CsTlI2 (P-3m1): setting the lattice parameter c by share of Tl replaced by In

We want to know at what share of Tl replaced by In the lattice parameter c of CsTlI2 (P-3m1) comes to 8.939 Å, give or take 0.004 Å. To find out, we run PBE in VASP 6.6.1. Calculations are limited to this set: 0, 25, 50, 75 and 100 %.

Starting at 25 %, we obtain 9.002 Å.

We are above the target and do not yet know which way to go, so we also run at 50 %. That gives 8.983 Å.

We moved in the right direction but are not there yet. The next run, further on at 75 %, gives 8.962 Å.

Since the last step went the right way without reaching the target, we try 100 %, further on, which gives 8.939 Å.

This is within the tolerance of the target, so the search stops here.